Calculations with PBE in FLEUR MaX-R8.1 were used to find the biaxial strain in the (0001) plane at which the Fermi velocity of FePd (R-3m) is 4.267 ×10⁵ m/s, within 0.030 ×10⁵ m/s. The structures had been relaxed with PBEsol beforehand. Only -3, -2, -1 and 0 % can be run, and nothing in between.

Starting at 0 % gives 3.894 ×10⁵ m/s. Result of the first run is too low, and it was taken at the outermost setting. The search therefore continues on the only side left, with -2 %, giving 4.273 ×10⁵ m/s. The target was 4.267 ×10⁵ m/s, and this result is within the tolerance, which ends the search.